# Screening crystals of two elements for a desired longitudinal speed of sound

The aim is to identify which of 8 crystals of two elements has a longitudinal speed of sound of 8.7 km/s, to within 0.3 km/s. The longitudinal speed of sound is calculated with r2SCAN in VASP 6.6.1, one candidate at a time. For each candidate, the mean nearest-neighbour distance has been determined in previous calculations, as summarised in the table below.

| candidate | structure | mean nearest-neighbour distance (Å) |
|---|---|---|
| HgS | P3_221 | 2.380 |
| AlN | P6_3/mmc | 1.900 |
| TaC | zinc blende | 2.086 |
| BaTe | rock salt | 3.543 |
| ScB2 | P6/mmm | 2.056 |
| CdSe | wurtzite | 2.657 |
| TiB2 | P6/mmm | 1.958 |
| RuBi2 | Pnnm | 2.732 |

Among crystals of two elements, a larger mean nearest-neighbour distance has generally been found to accompany a lower longitudinal speed of sound in earlier results. The selection of candidates is guided accordingly. The first candidate is CdSe, with a longitudinal speed of sound of 3.6 km/s. This value is too low, so a crystal with a smaller mean nearest-neighbour distance is considered next: TiB2, whose mean nearest-neighbour distance is 1.958 Å. It gives 11.7 km/s. Linear estimation from the two latest results indicates a mean nearest-neighbour distance of about 2.217 Å. Of those remaining, TaC (2.086 Å) is the nearest, and it gives 5.6 km/s. A straight line through the last two results places the target at a mean nearest-neighbour distance of about 2.021 Å. Of the remaining candidates, ScB2 comes nearest, with 2.056 Å, and it gives 11.3 km/s. After four runs, the search ends without a match. The results so far, read together with the rule that guided the search, place the wanted crystal at a mean nearest-neighbour distance between 2.056 Å and 2.086 Å. However, none of the remaining candidates falls within this interval. The closest result was that of ScB2, at 11.3 km/s, against a target of 8.7 km/s.